# The volume per atom of TaVN2 (P-6) as a function of strain along [0001] under uniaxial stress

The aim is to determine at which strain along [0001] under uniaxial stress the volume per atom of TaVN2 (P-6) reaches 10.50 Å³, within 0.01 Å³. This is addressed with calculations at the PBE level in VASP. Calculations are available only at -0.75, 0, +0.75 and +1.5 %.

Initially, a run is made at 0 %. It returns 10.44 Å³. Stretching a crystal usually gives it more volume, as is known. As the value so far is too low, the search continues with +1.5 %, which produces 10.54 Å³.

On a linear estimate from the last two points, the target would be met at about +0.90 %. A run at +0.75 %, the nearest setting available, gives 10.49 Å³. This is within the tolerance of the target, and the search ends here.